We run VASP 6.6.1 with PBEsol at several values of the share of Sr replaced by Ag until the mean nearest-neighbour distance of Sr (fcc) lies within 0.070 Å of 3.765 Å. We restrict the calculations to the settings 0, 25, 50, 75 and 100 %, since the setup admits no others.

We begin with a run at 0 %. It gives 4.185 Å. The value from the first run is too high. That run used an extreme setting, so the search moves to the one side left open and tries 50 %. The result is 3.330 Å. Drawing a straight line through the last two results, we expect the target at about 25 %. The run at 25 %, the nearest setting, yields 3.776 Å. That meets the tolerance, so no further run is needed.